Finding a crystal with a given formation energy among crystals of four elements

Calculations with PBEsol (CP2K) were run on one candidate after the other to find which of 12 crystals of four elements has a formation energy of -0.7032 eV/atom, with a tolerance of 0.1000 eV/atom. Each candidate's mean atomic mass, known before the search, is shown below.

```
candidate           mean atomic mass (u)
Ba2TaOsO6 (P4/mmm)                  74.2
Li2TaNbO6 (R3)                      38.4
CaYGaO4 (I4mm)                      37.5
ZrTaCN (P4/mmm)                     74.5
TiNiSiGe (Pm)                       51.8
ZrTiVN3 (P3m1)                      38.7
AlIn4As4N (Cm)                      80.0
Pd3PtSi2Ge2 (Pm)                    89.5
ZrTiPb2O6 (P4/mmm)                  64.9
ZrHfNb2O8 (I-42m)                   48.6
ZrNbPb2O6 (R3m)                     69.5
NiPdRu2Si8 (P2/m)                   49.3
```

Earlier results for crystals of four elements show that those with a higher mean atomic mass mostly have a higher formation energy. This trend guided the choice of candidates.

1. The search opens with ZrHfNb2O8, whose formation energy comes out at -2.9915 eV/atom.
2. Since the value falls short, a candidate with a higher mean atomic mass comes next. That is AlIn4As4N (80.0 u), which gives -0.1376 eV/atom.
3. A straight line through the last two results puts the target at a mean atomic mass of about 73.8 u. Of the remaining candidates, Ba2TaOsO6 comes nearest (74.2 u) and gives -2.4948 eV/atom.
4. Joining the last two results by a straight line gives an estimated mean atomic mass of about 78.6 u, and ZrTaCN, with 74.5 u, is the closest candidate left. Its result is -1.1981 eV/atom.

Based on the results so far and the rule guiding the search, the sought crystal should have a mean atomic mass between 74.5 u and 80.0 u. None of the untried candidates falls in this interval, so the search ended without a match after four runs. The closest result was that of ZrTaCN, at -1.1981 eV/atom.